For SnC (zinc blende), we look for the thickness of a hydrogen-capped film with (110) faces that gives a minimum direct gap of 2.48 eV within 0.08 eV. Each run is a calculation with HSE06@PBE in GPAW. The calculations use structures that had previously been relaxed with PBE. Each run must use one of the following settings: 3.6, 5.4, 7.2 and 9 Å.

A first calculation is made at 3.6 Å. The result is 4.15 eV. An initial value above the target, obtained at the limit of the range, left settings on only one side to try. Next was 5.4 Å: 3.29 eV. The last step went in the right direction but not far enough, so the next run is made further on, at 7.2 Å. It gives 2.89 eV. The value moved toward the target without reaching it. Continuing in the same direction, 9 Å gives 2.50 eV. The result falls within the tolerance, and the search stops after four runs.